**A chosen volume per atom for Ge3SnO8 (Cmmm), reached by varying the strain along [001] under uniaxial stress**

At which strain along [001] under uniaxial stress does the volume per atom of Ge3SnO8 (Cmmm) reach 9.902 Å³, within 0.007 Å³? Calculations with r2SCAN+D3(BJ) in VASP 6.6.1 should answer this. The choice is limited to -4.5, -3, -1.5 and 0 %. Settings in between can't be run.

At 0 %, the result is 9.989 Å³.

So far the result is too high. We know that stretching a crystal usually gives it more volume. That points to -3 %, which gives 9.899 Å³.

Close enough to the target of 9.902 Å³. The search ends after two runs.